### Adjusting strain along the line at right angles to a shortest lattice vector under uniaxial stress to obtain a given minimum direct gap for Sb2S2O (single layer)

Aim: the strain along the line at right angles to a shortest lattice vector under uniaxial stress that brings the minimum direct gap of Sb2S2O (single layer) to 2.310 eV, within 0.008 eV. Method: r2SCAN in VASP 6.6.1. I can run the calculations only at the following settings: 0, +1.2, +2.4 and +4.8 %.

At 0 %, the first calculation yields 2.262 eV. I began at the extreme setting of the range. That result fell short of the target, which leaves only the settings on one side. With +1.2 % I get 2.308 eV. That meets the target of 2.310 eV within the tolerance, and the search ends after two runs.